# Screening films with (100) faces for a given ionisation energy

Among 16 films with (100) faces, one is sought whose ionisation energy equals 4.856 eV within 0.100 eV. Each candidate is calculated in turn with revPBE in GPAW. The atomic positions and cell shapes were optimized in advance with another method, PBE. From earlier calculations, the band gap is known for every candidate. The values are shown below.

```
candidate          crystal structure                    film  band gap (eV)
Al4Ga2Sb3As3(100)                  –  8 Å, Sb at the surface          0.632
AlGa4P5(100)                    Imm2                   3.9 Å          2.093
Pb5Te2Se3(100)                  C2/m                  12.9 Å          0.688
ZrO2(100)                   P4_2/nmc                   5.4 Å          2.666
Al4Ga2As3P3(100)                   –   8 Å, P at the surface          1.273
Al4GaAs2P3(100)                 Imm2                   7.9 Å          1.385
AlGa2P2N(100)                   Imm2                   5.5 Å          0.348
GeO2(100)                     rutile                  15.6 Å          1.657
YClO(100)                     P4/nmm                   9.8 Å          4.255
Ga2AsP(100)                        –  8 Å, As at the surface          1.653
Ga3As2P(100)                    Imm2                   8.0 Å          1.248
Ga4SbAsP2(100)                     –  8 Å, Sb at the surface          1.475
Al2O3(100)                      C2/m                   5.8 Å          4.267
SnPb4Te4Se(100)                 Imm2                   9.1 Å          0.782
ZnGeN2(100)                   Pna2_1                   8.3 Å          1.123
MgSiN2(100)                   Pna2_1                  13.3 Å          2.260
```

Earlier results for films with (100) faces show that those with a larger band gap mostly have a higher ionisation energy. This guides the choice of candidates. The first candidate is ZnGeN2(100), whose ionisation energy comes out as 5.434 eV. The result lies above the target, so the search turns to AlGa2P2N(100), whose band gap of 0.348 eV is smaller. Its calculated value is 4.944 eV. This crystal meets the target of 4.856 eV within the tolerance, and the search ends after two runs.